Which of the films that contain gallium has the desired electron affinity?

We search among 10 films that contain gallium for one whose electron affinity equals 3.6 eV to within 0.1 eV. Each candidate is calculated in turn, using PBE in the unnamed code.

Earlier calculations give the band gap of each candidate, and these values are listed in the table below.

<table>
<tr><th>candidate</th><th>crystal structure</th><th>film</th><th>band gap (eV)</th></tr>
<tr><td>AlGa5N6(10-10)</td><td>P31m</td><td>14.4 Å</td><td>1.94</td></tr>
<tr><td>Al2Ga2InAs2P3(010)</td><td>Cm</td><td>4.0 Å</td><td>1.90</td></tr>
<tr><td>GaInBAs3(11-20)</td><td>P3m1</td><td>5.9 Å</td><td>0.21</td></tr>
<tr><td>Ga5In10As11N4(11-20)</td><td>–</td><td>11 Å, N at the surface</td><td>0.16</td></tr>
<tr><td>AlGaCu2O4(11-20)</td><td>P-3m1</td><td>5.9 Å</td><td>0.97</td></tr>
<tr><td>GaIn5As6(010)</td><td>Cm</td><td>19.5 Å</td><td>0.27</td></tr>
<tr><td>AlGa2In2Sb5(11-20)</td><td>R3m</td><td>4.5 Å</td><td>1.09</td></tr>
<tr><td>Al5Ga5In5Sb6As9(010)</td><td>–</td><td>10 Å, Sb at the surface</td><td>0.28</td></tr>
<tr><td>Al2Ga2InSb5(11-20)</td><td>R3m</td><td>8.9 Å</td><td>0.76</td></tr>
<tr><td>GaIn3As4(11-20)</td><td>R3m</td><td>8.6 Å</td><td>0.85</td></tr>
</table>

Earlier results for films that contain gallium show that those with a larger band gap mostly have a smaller electron affinity. This trend guides the choice of which candidate to try next.

1. The first candidate is GaIn3As4(11-20), and its electron affinity comes out as 4.1 eV.
2. Since the value lies above the target, we turn to a crystal with a larger band gap, namely Al2Ga2InAs2P3(010) with 1.90 eV, and obtain 3.7 eV.

With that, the search is over, since this crystal matches the target within the tolerance after two runs.